## Finding a target formation energy among crystals that contain carbon

The task was to find a crystal with a formation energy of −0.2745 eV/atom, within 0.0400 eV/atom, among 11 crystals that contain carbon. Calculations used MACE-MPA-0 in MACE, one crystal after another. Earlier calculations gave the volume per atom of each candidate. The table lists them.

| candidate | structure | volume per atom (Å³) |
|---|---|---|
| Ta5NbC6 | Cmmm | 11.22 |
| NbWSiC | P4/mmm | 13.43 |
| TaVC2 | P4/mmm | 10.20 |
| Ti5SiC6 | P31m | 11.80 |
| Si3C | P3 | 14.96 |
| NbSi4Ge2C3 | P3m1 | 14.01 |
| In4CN3 | Pm-3m | 12.98 |
| Ta3Nb3C5N | Pm | 12.05 |
| ZrGeC2 | R3m | 14.41 |
| TiTa8AlC6 | P-6m2 | 12.86 |
| SnGeSiC | Pmm2 | 18.13 |

We relied on a trend seen in crystals that contain carbon. Where the volume per atom was larger, the formation energy was mostly higher too. The next candidate was picked on that basis.

First came ZrGeC2. Its formation energy was 0.3290 eV/atom. Above the target. A crystal with a smaller volume per atom was needed. We took Ta5NbC6 (11.22 Å³), which gave −0.6247 eV/atom. The linear estimate gave a volume per atom of about 12.39 Å³. Ta3Nb3C5N, at 12.05 Å³, was the nearest candidate left. Its result was −0.2760 eV/atom. This was the one. It met the target of −0.2745 eV/atom, and the search ended after three runs.